**Reaching a chosen mean nearest-neighbour distance in Ti6AuIr (Pm-3) by adjusting strain along [001] under uniaxial stress**

We want to find the strain along [001] under uniaxial stress at which Ti6AuIr (Pm-3) attains a mean nearest-neighbour distance of 2.5453 Å, to within 0.0006 Å. This is done with a series of calculations using PBEsol in GPAW. For this question we are restricted to runs at -1.5, 0, +1.5 and +3 %.

The first run, at 0 %, gives 2.5438 Å. The result up to this point is too low. It is known that stretching a crystal usually moves its atoms apart, so the setting has to be shifted accordingly, and with +3 % the calculation gives 2.5456 Å. With this result inside the tolerance, the search stops, having taken two runs in total.